## Search among crystals of three elements for a given longitudinal speed of sound

This memo covers a search through 11 crystals of three elements for a longitudinal speed of sound of 6.378 km/s, with a tolerance of 0.200 km/s. I run PBEsol+D3(BJ) calculations in SIESTA 5.4.2 on one candidate at a time. For each candidate, the volume per atom is known from earlier calculations:

```
candidate	volume per atom (Å³)
Na5Li3Te4 (P-43m)	26.98
LaAgF4 (R-3m)	15.61
SrMgO2 (P4/mmm)	13.61
NaCdF3 (cubic perovskite)	16.35
Cs4SeS4 (P-43m)	34.85
AlInO3 (R3c)	10.06
GaIn3P4 (P-43m)	23.78
Ca4Te3Se (Pm-3m)	28.66
Sr3MgO4 (Pm-3m)	15.17
MgCdTe2 (P-4m2)	33.14
Ca2MgO3 (P-3m1)	11.92
```

Earlier results for crystals of three elements show that those with a larger volume per atom mostly have a lower longitudinal speed of sound. This relation guides the choice among the candidates.

First run: Ca2MgO3, giving 8.465 km/s. That is too high, so the next candidate should have a larger volume per atom. I chose Na5Li3Te4, whose volume per atom is 26.98 Å³. It gives 3.504 km/s. From the last two runs, a straight line reaches the target at a volume per atom of about 18.26 Å³. I took NaCdF3 (16.35 Å³), the nearest one left, and got 4.796 km/s. That is too low, so the next candidate should have a smaller volume per atom. I chose SrMgO2, whose volume per atom is 13.61 Å³. It gives 7.161 km/s. The straight line through the last two results meets the target near a volume per atom of 14.52 Å³, so I ran Sr3MgO4, whose volume per atom of 15.17 Å³ is the closest left. It gives 6.513 km/s. This is the crystal I was looking for, so the search ends here.